The question here is at which biaxial strain in the (0001) plane the strain normal to the plane of Al2GaAs3 (P3m1) reaches 0.966 %, within 0.100 %. We'll answer it with PBEsol calculations in GPAW. Keep in mind that the choices are -2.4, -1.2, +1.2 and +2.4 %. We can't do a run at any other setting.

At +2.4 %, the result is −1.220 %. The value so far is too low, and we know that a crystal that is stretched in a plane usually gets thinner across it. That points us to +1.2 %, which gives −0.624 %.

If you draw a straight line through the last two points, it reaches the target near −2.0 %. So we go to −2.4 %, the closest available, and get 1.325 %. From a straight line through the last two runs, the target should be around −1.7 %. We run at −1.2 %, the nearest available setting, and get 0.649 %. So the search ends without a match. The settings −2.4 % and −1.2 % sit next to each other and bracket 0.966 %, yet both miss the tolerance. The best we have is −1.2 % with 0.649 %, and interpolating linearly puts the target at roughly −1.8 %.